This section identifies which of 14 films with (11-20) faces has a surface energy of 1.279 J/m², within 0.070 J/m². The surface energy is calculated for one candidate at a time with r2SCAN in GPAW 26.7.0. The mean nearest-neighbour distance of every candidate is known from earlier calculations and is given in the following table.

| candidate | crystal structure | film | mean nearest-neighbour distance (Å) |
|---|---|---|---|
| NbS(11-20) | WC type | 6.5 Å | 2.46 |
| BaAgAs(11-20) | P6_3/mmc | 6.8 Å | 2.82 |
| AlB2(11-20) | P6/mmm | 6.0 Å | 1.90 |
| AlTlAsP(11-20) | P3m1 | 12.3 Å | 2.45 |
| CsGeCl3(11-20) | R3m | 7.7 Å | 2.58 |
| InP(11-20) | wurtzite | 4.1 Å | 2.48 |
| YTlS2(11-20) | R-3m | 4.0 Å | 2.70 |
| In2AsP(11-20) | R3m | 4.2 Å | 2.52 |
| CdPbSeS(11-20) | P3m1 | 8.1 Å | 2.62 |
| GaInAs2(11-20) | R3m | 6.2 Å | 2.49 |
| SiGe2C(11-20) | P3m1 | 8.8 Å | 2.07 |
| AlAs(11-20) | wurtzite | 10.0 Å | 2.43 |
| Ga3AlAs4(11-20) | P3m1 | 6.0 Å | 2.43 |
| MoP(11-20) | WC type | 9.6 Å | 2.42 |

In earlier work on films with (11-20) faces, crystals with a larger mean nearest-neighbour distance were mostly found to have a lower surface energy. The search uses this tendency to select candidates.

1. Calculated first, In2AsP(11-20) has a surface energy of 0.520 J/m².
2. The value lies below the target. The search therefore moves to MoP(11-20), with a smaller mean nearest-neighbour distance of 2.42 Å, and obtains 2.570 J/m².
3. By a linear estimate, the target corresponds to a mean nearest-neighbour distance of about 2.48 Å. InP(11-20), whose mean nearest-neighbour distance of 2.48 Å is nearest among the remaining candidates, yields 0.557 J/m².
4. Following a straight line through the two most recent results leads to a mean nearest-neighbour distance near 2.46 Å. The next candidate is therefore NbS(11-20), at 2.46 Å, giving 1.316 J/m².

With its result inside the tolerance, this crystal is the one sought, and no further candidates are examined.